**Adjustment of biaxial strain in the (001) plane to reach the required minimum direct gap of Al3InN4 (Pm)**

The objective was a minimum direct gap of 1.872 eV (tolerance 0.010 eV) for Al3InN4 (Pm), adjusted through the biaxial strain in the (001) plane. Runs were done in GPAW with PBE. No runs could be made outside the settings 0, +1.5, +3 and +4.5 %.

At 0 %, the initial run yielded 2.007 eV. Since the first run was already at the limit of the range and gave too high a value, the remaining settings all lay in one direction. +3 % was selected next. Result: 1.871 eV. This satisfied the target value, 1.872 eV, within the tolerance. The search was stopped after two runs. Interpolated between the runs, exactly 1.872 eV would have been reached at about +2.98 %.